Which share of Ga replaced by Al puts the band gap of GaN (P4_2/mnm) where I want it

I am searching for the share of Ga replaced by Al that brings the band gap of GaN (P4_2/mnm) to 3.162 eV, within 0.100 eV. Each run is an HSE06 calculation in the unnamed plane-wave code. My runs have to be done at one of 0, 25, 50, 75 and 100 %.

I started at 50 % and got 4.206 eV. That is too high, and one run does not tell me which way to go, so I made a second run at 75 %. It gives 4.550 eV. Wrong direction. Next is 25 %, on the other side, which gives 3.554 eV. Drawing a straight line through the last two points puts the target near 5 %. At 0 %, the nearest available, the result is 3.186 eV. This is within tolerance, so the search ends after four runs.